Which of 13 crystals that contain niobium had an elastic constant C11 of 266.53 GPa, within 10.00 GPa? To find out, we calculated the elastic constant C11 of one candidate at a time, using PET-OMat-S in UPET 0.3.1. For each candidate, the formation energy was available from earlier calculations, and we gathered these values into the table below.

| candidate | formation energy (eV/atom) |
|---|---|
| HfTa2Nb2N5 (R3m) | -1.10 |
| TiNb2CN2 (I4mm) | -1.06 |
| Zr2Hf2NbN5 (R-3m) | -1.66 |
| Ta3NbC2 (P3m1) | -0.60 |
| Nb2CrWN2 (P4mm) | -0.68 |
| TaNbSe8 (P422) | -0.53 |
| NbCrSiC (R3m) | -0.21 |
| TaNb4P5 (P-6m2) | -0.98 |
| ScNbGe2Te2 (P4mm) | -0.59 |
| TiNb3CN3 (P4/mmm) | -1.00 |
| ZrNb2 (cubic Laves) | 0.04 |
| NbRu2Mo (P4mm) | 0.05 |
| NbMnP2 (P-3m1) | -0.72 |

We used a trend seen in earlier results for crystals that contain niobium: those with a higher formation energy mostly had a lower elastic constant C11. This guided which candidate we picked. We started with NbMnP2. Its elastic constant C11 was 181.92 GPa. Too low. We moved to a crystal with a lower formation energy and chose TaNb4P5, at -0.98 eV/atom. Its result was 270.15 GPa. Since this matched the target of 266.53 GPa closely enough, we had found the crystal we wanted.